Using PBE in Quantum ESPRESSO, we calculate the refractive index of 12 crystals of two elements one by one until a value of 2.47, within 0.05, turns up. The crystal structures had been relaxed with PBEsol before these calculations.

From earlier calculations, the minimum direct gap of each candidate is already known:

| candidate | structure | minimum direct gap (eV) |
|---|---|---|
| GaP | zinc blende | 1.89 |
| AgCl | rock salt | 3.21 |
| SrTe | rock salt | 2.42 |
| BeF2 | rutile | 9.14 |
| TiO2 | I4_1/amd | 2.48 |
| GaN | rock salt | 2.82 |
| CaF2 | fluorite | 7.71 |
| GaN | zinc blende | 1.79 |
| ZrO2 | I4_1/amd | 4.21 |
| BeF2 | P3_121 | 8.67 |
| CO2 | P3_121 | 6.44 |
| Si3N4 | Fd-3m | 3.44 |

We choose candidates with one rule in mind: in earlier results for crystals of two elements, those with a larger minimum direct gap mostly had a lower refractive index.

For ZrO2, the first crystal calculated, the refractive index is 2.10.

The result is below the target, which points to a crystal with a smaller minimum direct gap. For SrTe, with a minimum direct gap of 2.42 eV, the value obtained is 2.48.

The result is close enough to 2.47, so we have found the crystal we were after.